Here's a search for the share of Bi replaced by Y at which BiClO (single layer) has a mean nearest-neighbour distance of 2.55 Å (tolerance 0.01 Å). All runs are PBEsol, done in GPAW 26.7.0. The calculations can only be done at 0, 25, 50, 75 and 100 %. Any answer has to come from that set.

I started at 100 % and got 2.47 Å. Since the first run used an extreme setting and its value was too low, the search can only move one way from there. The next run, with 75 %, gave 2.48 Å. Still not there, though the change went the right way. The next run, at 50 %, gives 2.50 Å.

That moved the right way but not far enough, so the next run is further on, at 25 %. It gives 2.52 Å. Right direction, not enough distance. Going further to 0 % gives 2.55 Å. That sits within the tolerance of the target, so no further runs are needed. Total: five runs.